This exercise looks for a minimum direct gap of 3.48 eV, within 0.20 eV, among 10 crystals that contain fluorine. Candidates are run one after the other with PBEsol in Quantum ESPRESSO 7.5. Earlier calculations give the formation energy for every candidate. These values are collected in the following table.

```
candidate            formation energy (eV/atom)
MgHF (half-Heusler)                     -1.7666
SrCdI2F2 (R-3m)                         -2.2434
BaLiTeF (P4/nmm)                        -2.3318
SrZnH2F2 (Cmmm)                         -1.5235
Cs2HfF6 (P-3m1)                         -3.4851
BaCaCl2F2 (R3m)                         -3.1467
MgZnCd2F8 (Immm)                        -2.5075
CsRb2ScF6 (I4/m)                        -3.2868
LiAgSb2F12 (R-3m)                       -2.2256
CsNbF6 (R-3)                            -3.1997
```

Within crystals that contain fluorine, earlier results show that the minimum direct gap is mostly smaller when the formation energy is higher. Candidates are chosen with this in mind. First we calculate LiAgSb2F12: the minimum direct gap is 1.82 eV. We need a higher value and therefore a lower formation energy. The next candidate, MgZnCd2F8 (-2.5075 eV/atom), yields 3.50 eV. With this result the target of 3.48 eV is met, and the search among the crystals is complete.